Question: which of 13 crystals of space group C2/m reaches a formation energy of −0.604 eV/atom, to within 0.070 eV/atom? Candidates are run one after another with SevenNet-0 in SevenNet 0.13.0. The table below gives the known mean atomic mass of each candidate.

\begin{tabular}{lr}
\hline
candidate & mean atomic mass (u) \\
\hline
Zr2Hf2NbN5 & 70 \\
LiCuO2 & 26 \\
HfW3Mo2N6 & 84 \\
AlGa6N7 & 39 \\
YInO3 & 50 \\
Co2NiRuSi8 & 42 \\
TaNbAl2Se8 & 80 \\
TaW7 & 183 \\
Nb2Mo3 & 95 \\
HfRuPb2O6 & 79 \\
YSc2N3 & 37 \\
FePt3 & 160 \\
Sc2AlN3 & 26 \\
\hline
\end{tabular}

In earlier results for crystals of space group C2/m, the ones with a higher mean atomic mass have mostly had a higher formation energy too. We use this to pick the next candidate. Starting with Nb2Mo3, we get −0.173 eV/atom. The result is above the target, so the next candidate should have a lower mean atomic mass. Zr2Hf2NbN5, with 70 u, comes out at −1.620 eV/atom. The last two results, joined by a straight line, point to a mean atomic mass near 88 u. Of the remaining crystals, HfW3Mo2N6 fits best (84 u). Its result is −0.564 eV/atom. So this is the crystal we were looking for.